The question is which of 12 crystals of space group Cm that contain arsenic has an estimated Vickers hardness of 3.1 GPa, within 0.1 GPa. I calculate the estimated Vickers hardness with PET-MAD-S 1.6 in UPET, one candidate at a time.

We already have the formation energy for every candidate from earlier calculations. They are:

```json
[
  {"candidate": "In8SbAs6P", "formation energy (eV/atom)": -0.3479},
  {"candidate": "Ga2In4As3P3", "formation energy (eV/atom)": -0.3863},
  {"candidate": "Al4SbAs2P", "formation energy (eV/atom)": -0.5139},
  {"candidate": "In6Sb5As", "formation energy (eV/atom)": -0.2523},
  {"candidate": "Al2In4As3N3", "formation energy (eV/atom)": -0.3754},
  {"candidate": "Al5InAs3P3", "formation energy (eV/atom)": -0.6068},
  {"candidate": "Al5Sb2As3", "formation energy (eV/atom)": -0.4462},
  {"candidate": "GaIn3Sb2As2", "formation energy (eV/atom)": -0.2982},
  {"candidate": "GaIn2AsP2", "formation energy (eV/atom)": -0.3970},
  {"candidate": "Ga5SbAs3P", "formation energy (eV/atom)": -0.3954},
  {"candidate": "Ga7AsP6", "formation energy (eV/atom)": -0.5062},
  {"candidate": "GaIn4BAs3P3", "formation energy (eV/atom)": -0.2582}
]
```

Earlier results for crystals of space group Cm that contain arsenic show that those with a higher formation energy mostly have a lower estimated Vickers hardness, and I use that to guide the choice. I start with GaIn2AsP2, which gives 5.2 GPa. Too high, so I move to a higher formation energy. GaIn4BAs3P3 has -0.2582 eV/atom and comes out at 5.6 GPa. The result for GaIn4BAs3P3 moves away from the target, against the rule of thumb, so the formation energy is not all that counts. Since the result lies above the target, I pick In6Sb5As, whose formation energy is higher at -0.2523 eV/atom. It gives 3.2 GPa. That is within the tolerance, so this is the crystal the search was for.